Calculations with PBEsol in GPAW 26.7.0 are used to find a suitable pressure for SiC (wurtzite). The target is a lattice parameter c of 5.005 Å. The tolerance is 0.007 Å. Calculations are restricted to the settings 0, 5, 10, 15 and 20 GPa.

A first calculation is made at 0 GPa. It returns 5.057 Å. The current value is too high. It is known that pressure usually shortens the lattice parameters. The search therefore moves to 10 GPa, which gives 4.987 Å. One result at 0 GPa and one at 10 GPa lie on either side of the target. A run at 5 GPa falls between these settings. Its result is 5.021 Å. The target of 5.005 Å lies between the results for 5 GPa and 10 GPa. These two settings are neighbours in the available range. Neither result is within the tolerance. The closest is 5 GPa, with 5.021 Å. A straight line between the two results reaches the target at about 7.4 GPa.